**A search over pressure for a target lattice parameter c in CuSn (NiAs type)**

At which pressure does CuSn (NiAs type) reach a lattice parameter c of 4.9303 Å, within 0.0060 Å? We determine this by r2SCAN calculations with the unnamed code. Keep in mind that calculations are possible at 0, 2, 4 and 6 GPa and at no other settings.

The first run, at 4 GPa, gives 4.9405 Å. Known from physics: pressure usually shortens the lattice parameters. With the current value too high, the search moves to 6 GPa and obtains 4.9124 Å. Since 4 GPa and 6 GPa are adjacent settings and their results lie on opposite sides of the target of 4.9303 Å, the search cannot go further. Neither is close enough. Of the two, 4 GPa comes nearer, giving 4.9405 Å. Drawing a straight line between the two results, the target would lie at about 4.7 GPa.